This search sought the biaxial strain in the (001) plane giving Pt3SiGe (Cmcm) a mean nearest-neighbour distance of 2.5239 Å, within 0.0030 Å. All runs used PBE with VASP 6.6.1. Runs were possible only at -3, -2, -1 and 0 %.

A first calculation at 0 % returned 2.5651 Å.
It is known that stretching a crystal usually moves its atoms apart. Because the current value was too high, -1 % was chosen next. It gave 2.5462 Å.
From a straight line through the last two points, the target lay at about -2.2 %. A run at the nearest available setting, -2 %, returned 2.5226 Å.
As this lay within the tolerance, the search stopped here, having used three runs.